## Finding a wanted minimum direct gap among crystals that contain magnesium

Among 10 crystals that contain magnesium, I searched for one with a minimum direct gap of 2.941 eV, within 0.200 eV. The calculations used mBJ in VASP 6.6.1, one candidate per run. I took structures that had already been relaxed with PBEsol. The candidates and their known mean atomic mass:

| candidate | mean atomic mass (u) |
|---|---|
| MgSiSe3 (R-3) | 58 |
| Mg2Zn3S5 (R3m) | 41 |
| Mg5ZnO6 (Cmmm) | 24 |
| Mg2CdHgTe4 (Cm) | 109 |
| Mg3ZnO4 (C2/m) | 25 |
| Mg3Zn2SnO6 (Cm) | 35 |
| MgZnFeH6 (F-43m) | 17 |
| MgZn2Se3 (P3m1) | 65 |
| MgSiO3 (Pnma) | 20 |
| MgAl4HgO8 (F-43m) | 33 |

For crystals that contain magnesium, earlier results link the two properties in opposite directions. Those with a higher mean atomic mass mostly have a smaller minimum direct gap. I picked candidates on that basis.

The search began with Mg5ZnO6. That gives 6.059 eV.

That is too high. So the next candidate has a higher mean atomic mass: MgZn2Se3, at 65 u. It gives 2.974 eV.

That settles it, after two runs in total.